The question is which biaxial strain in the (0001) plane brings the volume per atom of Ni4Pt (R-3m) to 12.19 Å³, with a tolerance of 0.03 Å³. It is answered with PET-OMat-S calculations in UPET. The available settings are limited to -2, -1, 0, +1 and +2 %.

The first run, at 0 %, gives 12.04 Å³.

The last result is too low. Given that stretching a crystal usually gives it more volume, the search moves to +1 %. This setting yields 12.20 Å³. The result lies close enough to the target of 12.19 Å³, so no further run is needed.